Searching crystals of two elements for a target minimum direct gap

Among 8 crystals of two elements, which one comes to a minimum direct gap of 3.930 eV, within 0.200 eV? To find out, SCAN calculations are run in VASP 6.6.1, one crystal at a time. The crystal structures were relaxed beforehand with PBE, a different method from the one used for these values.

We already have the mean atomic mass for all candidates, as listed here.

| candidate | structure | mean atomic mass (u) |
|---|---|---|
| SiO2 | P4_12_12 | 20 |
| KCl | rock salt | 37 |
| OsSi | P2_13 | 109 |
| ZrO2 | I4_1/amd | 41 |
| MnTe | NiAs type | 91 |
| Si3Ge | Cm | 39 |
| SiO2 | Pna2_1 | 20 |
| SnO2 | Cc | 50 |

In previous results for crystals of two elements, the minimum direct gap is mostly smaller when the mean atomic mass is higher. That trend guides which candidate to try.

Candidate 1 is KCl. The calculation gives 5.675 eV. Too high, so a higher mean atomic mass is wanted next. SnO2, with 50 u, gives 2.618 eV. A straight line through the last two results puts the target at a mean atomic mass of about 44 u. Of the crystals left, ZrO2 comes nearest, at 41 u, and gives 4.638 eV. No crystal was found. Over three runs, the results narrowed the expected mean atomic mass to the range from 41 u to 50 u, and the rule used for the search points to the same range. None of the remaining candidates has a mean atomic mass there. ZrO2 came closest, with 4.638 eV.